The task is to find, among 13 crystals that contain bismuth, a crystal whose minimum direct gap is 2.8 eV, allowing a deviation of 0.1 eV. We calculate the candidates one after another with r2SCAN in VASP. These calculations start from crystal structures that had been relaxed with PBEsol. The table below gives the mean atomic mass of each candidate, which is known in advance.

| candidate | structure | mean atomic mass (u) |
|---|---|---|
| Ba2TaBiS6 | Fm-3m | 86 |
| ScBi3O6 | P3m1 | 77 |
| KHf2BiO6 | Amm2 | 70 |
| NaHf2BiO6 | I-42m | 68 |
| Cs2NaBiF6 | Fm-3m | 61 |
| AgBiO2 | P4mm | 87 |
| Sr2TaBiO6 | Pmm2 | 66 |
| ScAl2BiO6 | R3 | 40 |
| BaNaHfBiO6 | F-43m | 64 |
| GaInBi2O6 | P-6m2 | 70 |
| Ba2TaBiO6 | C2/m | 76 |
| Al3Ga4BiAs6 | I-4m2 | 73 |
| CdBi2O6 | P-31m | 70 |

Earlier results for crystals that contain bismuth show that those with a higher mean atomic mass mostly have a smaller minimum direct gap. We use this trend to guide our choice.

Our starting candidate is ScBi3O6, whose minimum direct gap is found to be 2.0 eV. Because this is too low, the next run is for GaInBi2O6, a crystal with a lower mean atomic mass (70 u). It yields 2.3 eV. If we draw a straight line through the last two results, we expect the target near a mean atomic mass of 58 u. The closest remaining crystal is Cs2NaBiF6 (61 u), which yields 5.8 eV. Because this is too high, the next run is for NaHf2BiO6, a crystal with a higher mean atomic mass (68 u). It yields 2.8 eV. This crystal therefore meets the target of 2.8 eV, and the search is complete. It took four runs.